Among 11 crystals that contain carbon, we looked for a mean nearest-neighbour distance of 2.2284 Å, within 0.0080 Å. The mean nearest-neighbour distance was computed with LAK in VASP for one candidate at a time.

For each candidate, the table gives the known mean atomic mass.

<table>
<tr><th>candidate</th><th>mean atomic mass (u)</th></tr>
<tr><td>Zr4C3N (R-3m)</td><td>51.87</td></tr>
<tr><td>HfTa2SiC4 (P3m1)</td><td>77.06</td></tr>
<tr><td>TiMoC2 (R-3m)</td><td>41.96</td></tr>
<tr><td>TaNbCN (Cm)</td><td>74.97</td></tr>
<tr><td>ScCo3C (Pm-3m)</td><td>46.75</td></tr>
<tr><td>CaCO3 (R-3c)</td><td>20.02</td></tr>
<tr><td>Ge5C3 (Amm2)</td><td>49.90</td></tr>
<tr><td>SnC (zinc blende)</td><td>65.36</td></tr>
<tr><td>TiNbW2C4 (Pmm2)</td><td>69.56</td></tr>
<tr><td>TiTa3C4 (Cmmm)</td><td>79.85</td></tr>
<tr><td>Si3Ge2C (P3m1)</td><td>40.25</td></tr>
</table>

For crystals that contain carbon, earlier results show that the mean nearest-neighbour distance is mostly larger where the mean atomic mass is higher. The search made use of this.

1. SnC was calculated first. It gives 2.2084 Å.
2. The value is too low. The next candidate, TiNbW2C4, has a higher mean atomic mass of 69.56 u and gives 2.1962 Å.
3. With TiNbW2C4, the value moved away from the target. The mean atomic mass is therefore not all that matters, and we continued the search. To raise the result, we chose TaNbCN, whose mean atomic mass is higher (74.97 u). This gives 2.2179 Å.
4. The linear estimate for the mean atomic mass is 77.59 u. Among those left, HfTa2SiC4 is closest, at 77.06 u. Its value is 2.0248 Å.
5. The result for HfTa2SiC4 moved away from the target, against the rule of thumb. The mean atomic mass is not all that counts. To raise the result, we chose TiTa3C4, whose mean atomic mass is higher (79.85 u). This gives 2.2266 Å.

The result lies within the tolerance. This crystal is the one sought for a target of 2.2284 Å, found after five runs.